The question considered here is the strain along [100] under uniaxial stress at which HgCdTe2 (P-4m2) attains a mean nearest-neighbour distance of 2.8196 Å, with a tolerance of 0.0005 Å. Calculations with PBEsol, carried out in VASP, are used to answer it. Calculations are available only at -2, -1, 0, +1 and +2 %.

The first run, at -2 %, gives 2.8089 Å. Stretching a crystal usually moves its atoms apart, as is known. As the value so far is too low, the search continues with -1 %, which produces 2.8123 Å. A linear estimate from the last two runs places the target at about +1.1 %. The run is made at +1 %, the nearest available setting, and gives 2.8173 Å. A straight line through the two most recent results suggests the target near +1.9 %. The closest available setting is at +2 %, and there the value is 2.8193 Å. This is within the tolerance of the target, and the search ends here.